**Search over biaxial strain in the (001) plane for a chosen density of Ag2PbO2 (C2/c)**

I want the biaxial strain in the (001) plane at which Ag2PbO2 (C2/c) has a density of 7.8 g/cm³, to within 0.1 g/cm³. The runs are PBE calculations in VASP. My calculations are restricted to -1.5, 0, +1.5 and +3 %, so the answer has to come from those runs.

At +1.5 % the first run gives 8.0 g/cm³.

Stretching a crystal usually lowers its density. With the current value too high, that points me to +3 %, and the run there gives 7.8 g/cm³. This is close enough to 7.8 g/cm³, and the search ends.